Among 8 crystals of space group I4_1/amd that contain oxygen, we look for one that reaches a minimum direct gap of 6.378 eV, within 0.070 eV, calculating each candidate with PBE0 in VASP. We use crystal structures that PBEsol relaxed beforehand. We start from the mean atomic mass of each candidate, which the table gives:

```
candidate	mean atomic mass (u)
ZrO2	41
LuNbO4	55
LuAsO4	52
VInO4	38
HfO2	70
GeO2	35
TiO2	27
SnO2	50
```

Earlier results for crystals of space group I4_1/amd that contain oxygen guide the search. In these crystals, the minimum direct gap is mostly larger when the mean atomic mass is higher. For VInO4, the first candidate, the calculated minimum direct gap is 4.934 eV. Since the value is too low, we choose LuNbO4, with a higher mean atomic mass of 55 u. The calculation gives 6.362 eV. This value meets the target of 6.378 eV, so the search has found its crystal.